# Looking among crystals that contain indium for a given volume per atom

We want to find, among 9 crystals that contain indium, a crystal whose volume per atom is 12.7 Å³, allowing 0.6 Å³. The volume per atom is calculated for one candidate after another with PBEsol in Quantum ESPRESSO. We already know the mean atomic mass of all candidates, as follows.

| candidate | structure | mean atomic mass (u) |
|---|---|---|
| Al2GaInP4 | R3m | 45.30 |
| AlIn4SbAsP3 | P1 | 77.59 |
| Sc2Al3InN6 | P-3m1 | 30.81 |
| Al5InN6 | Cm | 27.81 |
| Y2GaInO6 | P-6m2 | 45.83 |
| InAs | zinc blende | 94.87 |
| In3As2P | Imm2 | 87.55 |
| Al3InAs4 | Pm | 61.93 |
| YSc2InN4 | R-3m | 43.71 |

For crystals that contain indium, earlier results suggest that where the mean atomic mass is higher, the volume per atom is mostly larger as well. That points us toward the next candidate.

For Sc2Al3InN6, the first candidate, the volume per atom is 10.0 Å³. We are below the target, so we move to a higher mean atomic mass and take YSc2InN4 (43.71 u). The result is 12.3 Å³. This is the crystal we were looking for, and the search ends here.